### Finding the biaxial strain in the (010) plane for a set strain normal to the plane in MnSiN2 (Pna2_1)

The search varies the biaxial strain in the (010) plane until the strain normal to the plane of MnSiN2 (Pna2_1) matches 0.4 % within 0.1 %, using PBEsol in VASP 6.6.1. Runs are possible at -1, -0.5, +0.5 and +1 % only.

At -1 %, the first calculation gives 0.9 %. The current value is too high. It is known that a crystal that is stretched in a plane usually gets thinner across it. This points the search to +0.5 %, and the run there gives -0.4 %. The last two runs, joined by a straight line, point to about -0.42 %. The search takes -0.5 %, the nearest available, and obtains 0.4 %. The value falls within the tolerance of the target, which ends the search.